Step by step: choosing the pressure for a wanted refractive index in CaC2 (I4/mmm)

For CaC2 (I4/mmm), we looked for the pressure at which the refractive index was 2.07, give or take 0.01. We ran PBEsol in VASP at one setting after another. We could only run calculations at 0, 2, 4, 6 and 8 GPa, so we limited the search to these settings.

The first run, at 0 GPa, gave 2.05.
We had started at one end of the range, and the result there was already too low. Because no setting lay further out on that side, the search could only continue in the other direction. The next run used 2 GPa and returned 2.07.
This met the target of 2.07 within the tolerance, so we stopped.